12 crystals that contain sulfur. Looking for a band gap of 2.563 eV (within 0.100 eV). One calculation per candidate, r2SCAN in the unnamed plane-wave code.

Below is the formation energy for every candidate, taken from earlier calculations.

<table>
<tr><th>candidate</th><th>structure</th><th>formation energy (eV/atom)</th></tr>
<tr><td>GeSn3S8</td><td>C2</td><td>-0.43</td></tr>
<tr><td>GeSb2Te2S2</td><td>I-4m2</td><td>0.02</td></tr>
<tr><td>Ga2CuAgTe2S2</td><td>C2</td><td>-0.46</td></tr>
<tr><td>MgZn3SeS3</td><td>R3m</td><td>-1.11</td></tr>
<tr><td>Mg3SnTe2S2</td><td>P4/mmm</td><td>-0.93</td></tr>
<tr><td>Mg3SeS2</td><td>Imm2</td><td>-1.59</td></tr>
<tr><td>GaCuTeS</td><td>Cc</td><td>-0.50</td></tr>
<tr><td>Li2In4Bi2Se3S</td><td>C2</td><td>-0.67</td></tr>
<tr><td>Mg4Te3S</td><td>Cm</td><td>-1.17</td></tr>
<tr><td>Cd3TeSeS</td><td>Imm2</td><td>-0.69</td></tr>
<tr><td>Zn2AlAgS3O</td><td>Cm</td><td>-1.13</td></tr>
<tr><td>ZnAu2SiS4</td><td>Pmn2_1</td><td>-0.45</td></tr>
</table>

Earlier results on crystals that contain sulfur: as the formation energy rises, the band gap mostly falls. A higher formation energy usually means a smaller band gap. This guides which candidate to try.

First calculation, Li2In4Bi2Se3S: 0.000 eV.

This is below the target, so a crystal with a lower formation energy is next: Mg3SeS2, with -1.59 eV/atom. It gives 3.582 eV.

Linear estimate for formation energy: -1.33 eV/atom. Mg4Te3S is closest among those left, with -1.17 eV/atom. Value 2.475 eV.

This is the one. We stop here.